I searched 13 crystals that contain selenium for a volume per atom of 12.23 Å³, allowing 0.70 Å³. The calculations were made with r2SCAN+D3(BJ) in the unnamed code, one candidate after another. Each candidate's mean atomic mass, known in advance, is given below:

| candidate | mean atomic mass (u) |
|---|---|
| ZrHfSe6 (P-1) | 92.94 |
| SnSeS (P3m1) | 76.58 |
| PH2SeC8F3 (P-1) | 17.67 |
| Ga2SeS4 (C2/m) | 49.52 |
| ScSbTe2Se (R3m) | 100.18 |
| Ga3Tl3TeSe5 (Cm) | 112.06 |
| Al2Cd2Se5 (P-3m1) | 74.85 |
| Ga4Te2SeS (Cm) | 80.64 |
| Nb2SeS3Br4 (Cm) | 68.06 |
| Sc2Bi2Te3Se3 (Cm) | 112.76 |
| ZrTiSe2S2 (Cm) | 60.19 |
| Ga4Te3Se (P-3m1) | 92.58 |
| H3SeC4 (P2_1/c) | 16.25 |

To choose the next candidate, I relied on earlier results for crystals that contain selenium: those with a higher mean atomic mass mostly show a larger volume per atom.

For ScSbTe2Se, the first candidate, the result was 29.22 Å³. As the value was too high, I moved to H3SeC4, whose mean atomic mass of 16.25 u is lower. It gave 12.05 Å³. This crystal is therefore the one sought, found after two runs.